# Search among crystals of four elements for a target band gap

A search was made among 11 crystals of four elements for a band gap of 0.449 eV, within 0.080 eV, with each candidate calculated in turn using optB88-vdW in CP2K. The crystal structures had been relaxed beforehand with PBEsol. For all candidates, the mean atomic mass was available beforehand. The values are listed below.

```
candidate    structure  mean atomic mass (u)
GaInSbP           Pmm2                 84.32
HfTaNbN3          Imm2                 82.39
Zr2Ti2Si3Ge         Pm                 54.38
Ti3TaZn2Si2       Cmcm                 63.94
ScAlInN3          Imm2                 38.13
Al2GaIn3N6        P3m1                 46.02
BaAlSiH           P3m1                 48.35
Li6HS2I             C2                 23.37
AlGaAsN           P3m1                 46.41
Sc3AlInN5         Imm2                 34.67
Y3Al2GaN6         P3m1                 39.54
```

In earlier results for crystals of four elements, crystals whose mean atomic mass was higher mostly had a smaller band gap. Candidates were chosen with this in mind.

Starting with AlGaAsN, the calculation gave 0.000 eV. Being too low, the result led to the choice of Y3Al2GaN6, a crystal with a lower mean atomic mass of 39.54 u, which yielded 1.431 eV. A straight line through the last two results put the target at a mean atomic mass of about 44.25 u. Of the candidates left, Al2GaIn3N6 came nearest, at 46.02 u, and it gave 0.398 eV. The value agreed with the target of 0.449 eV, so this crystal was taken as the one sought.